For AlGa2B3N6 (Amm2), the pressure is varied until the minimum direct gap is within 0.007 eV of 2.241 eV. The runs use PBE+D3(BJ) in Quantum ESPRESSO 7.5. No runs can be made at settings other than 0, 1.5, 3 and 6 GPa.

At 0 GPa, the first calculation gives 2.194 eV. Starting from an extreme setting gave a value that is too low. That leaves settings on one side only, and the next run, with 1.5 GPa, gives 2.237 eV. This run is within the tolerance. No further settings are tried.